**Search among crystals that contain barium for a specified longitudinal speed of sound**

Using the unnamed code with r2SCAN, the longitudinal speed of sound is calculated for candidates from 11 crystals that contain barium, one at a time, until one reaches 3.75 km/s within 0.10 km/s.

The mean nearest-neighbour distance of each candidate is known from earlier calculations and is listed below.

```
candidate	mean nearest-neighbour distance (Å)
BaS (rock salt)	3.2125
Ba2SrF6 (P-3m1)	2.5789
Ba2AlOsO6 (Fm-3m)	2.1340
BaSrPCl (P4/mmm)	3.1512
BaSe (rock salt)	3.3236
BaWO4 (I4_1/a)	1.9441
Ba2MgTeO6 (Fm-3m)	2.1460
Ba2GaOsO6 (Fm-3m)	2.1568
BaB6 (Pm-3m)	1.9540
BaSrAsCl (P4/mmm)	3.2054
Ba2InOsO6 (Fm-3m)	2.1769
```

Earlier results for crystals that contain barium show that those with a larger mean nearest-neighbour distance mostly have a lower longitudinal speed of sound, and this guides the choice of candidates.

The first candidate is Ba2GaOsO6, whose longitudinal speed of sound comes out at 5.99 km/s. This is too high, so a crystal with a larger mean nearest-neighbour distance comes next: BaSrAsCl, whose mean nearest-neighbour distance is 3.2054 Å. It gives 3.98 km/s. The result lies above the target. The next choice, BaSe, has a larger mean nearest-neighbour distance of 3.3236 Å and gives 3.76 km/s. That matches the target of 3.75 km/s to within tolerance, so this crystal is the one sought, found after three runs.